Among 13 crystals of space group I-42m that contain oxygen, which one reaches a density of 6.21 g/cm³, to within 0.07 g/cm³? Candidates are calculated one by one with MACE-MPA-0 in MACE. The candidates and their known mean atomic masses are:

| candidate | mean atomic mass (u) |
|---|---|
| BaNbAl2O6 | 38.0 |
| BaZr2PbO6 | 62.3 |
| SrZr2PbO6 | 57.3 |
| CaTi2PbO6 | 43.9 |
| Ba6AlGaO10 | 60.0 |
| Zr3GeO8 | 39.5 |
| CaZr2PbO6 | 52.6 |
| BaCaZr2O6 | 45.6 |
| Zn3CdO4 | 46.6 |
| SrCaZr2O6 | 40.6 |
| BaAl2SnO6 | 40.6 |
| NaLaGe2O6 | 40.3 |
| BaRu2PbO6 | 64.3 |

For crystals of space group I-42m that contain oxygen, earlier results suggest that a higher mean atomic mass mostly goes with a higher density, and the choice of candidates follows this.

The calculation for Zr3GeO8, the first candidate, gives 5.75 g/cm³.

Since the value is too low, a higher mean atomic mass is needed. BaCaZr2O6 has 45.6 u and gives 5.23 g/cm³.

The result for BaCaZr2O6 goes against the guide, so mean atomic mass cannot be the only factor. The search continues from here. Since the value is too low, a higher mean atomic mass is needed. SrZr2PbO6 has 57.3 u and gives 6.55 g/cm³.

A linear estimate from the last two results gives a mean atomic mass of about 54.3 u. The closest remaining candidate is CaZr2PbO6 (52.6 u). Its result is 6.19 g/cm³.

So this is the crystal that fits the target of 6.21 g/cm³. The search ends after four runs.